The hunt for a set phonon-limited resistivity at 300 K among crystals of space group Fm-3m

Which of 12 crystals of space group Fm-3m has a phonon-limited resistivity at 300 K of 20.92 μΩ cm, within 0.60 μΩ cm? Calculations with PBEsol in the unnamed code, one candidate at a time, can find out.

Each candidate's Fermi velocity has been calculated before, and the values are listed below.

```
candidate	mean Fermi velocity (×10⁵ m/s)
Ta3W	6.4
NbMo3	6.8
SrMg3	5.1
Nb3Mo	5.9
Nb3W	6.0
TaNb3	5.3
TiZn3	3.6
V3W	4.4
HfZn3	5.8
CaMg3	6.3
TaMo3	6.9
Nb3Ru	5.3
```

A useful pattern holds for crystals of space group Fm-3m in earlier results: a higher Fermi velocity mostly comes with a lower phonon-limited resistivity at 300 K.

1. Starting with CaMg3, the calculation gives 13.40 μΩ cm.
2. To bring the value up, a crystal with a lower Fermi velocity is chosen: TaNb3, at 5.3 ×10⁵ m/s. It gives 15.45 μΩ cm.
3. Below the target, then. Next in line is V3W, chosen for its lower Fermi velocity of 4.4 ×10⁵ m/s, and it gives 12.23 μΩ cm.
4. That result for V3W does not fit the rule of thumb, showing that more than Fermi velocity is at play. More candidates remain to be tried. Since the value is below the target, TiZn3 follows, its Fermi velocity of 3.6 ×10⁵ m/s being lower. It returns 21.23 μΩ cm.

This crystal fits, and the search ends here.